The question here is at which strain along [001] under uniaxial stress the mean nearest-neighbour distance of Al2NiRu (P4/mmm) comes within 0.0007 Å of 2.5581 Å. I answered it with PET-OMat-S calculations in UPET 0.3.1. Calculations are possible at 0, +1.2, +2.4 and +3.6 % only, and at no other setting.

A first calculation at 0 % gives 2.5562 Å. So far the value is too low. Since stretching a crystal usually moves its atoms apart, I moved to +1.2 %, which gives 2.5595 Å. The target of 2.5581 Å lies between the results for 0 % and +1.2 %, two neighbouring settings, but neither result is within the tolerance. The closer of the two is +1.2 %, with 2.5595 Å. A straight line between the two results reaches 2.5581 Å at about +0.7 %.